## The pressure at which NbPbNO2 (P4/mmm) reaches a given band gap

Using mBJ in VASP 6.6.1, we look for the pressure that gives NbPbNO2 (P4/mmm) a band gap of 0.32 eV, within 0.01 eV. The crystal structures had been relaxed beforehand with another method, r2SCAN. We are restricted to the settings 0, 3, 6 and 12 GPa, since these are the only ones for which calculations can be run.

At 12 GPa, the starting point, the result is 0.27 eV. The first run used a setting at one end of the available range, and its value came out too low. Only the settings on one side of it therefore remain, and the next is 3 GPa, which gives 0.34 eV.

Drawing a straight line through the last two results, we expect the target at about 5.6 GPa. The closest setting we can use is 6 GPa. It gives 0.32 eV. The result meets the target of 0.32 eV within the tolerance, which ends the search after three runs.

Taken together, the runs just described form the sequence shown in the table below.

| pressure (GPa) | band gap (eV) |
|---|---|
| 12 | 0.27 |
| 3 | 0.34 |
| 6 | 0.32 |